## Finding the pressure at which CO2 (rutile) reaches a chosen lattice parameter a

Using the unnamed code with rVV10, several runs were made to find the pressure at which CO2 (rutile) has a lattice parameter a of 3.93 Å, allowing a difference of 0.02 Å. No settings other than 0, 1, 2 and 4 GPa can be used in the calculations.

The value at 0 GPa, the first setting tried, is 4.25 Å. Because pressure usually shortens the lattice parameters, and the value at this point is too high, it makes sense to move to 1 GPa. This run gave 4.11 Å.

Drawing a straight line through the last two results puts the target at about 2.3 GPa. The closest available setting is 2 GPa, and there the value is 4.03 Å. Following a straight line through the last two points, the target should be reached at about 3.2 GPa. At 4 GPa, the closest setting available, the result is 3.92 Å. This result is close enough to the target of 3.93 Å, and the search stops after four runs.

The following table gathers every run from this section, listed in the order they were made.

```
pressure (GPa),a (Å)
0,4.25
1,4.11
2,4.03
4,3.92
```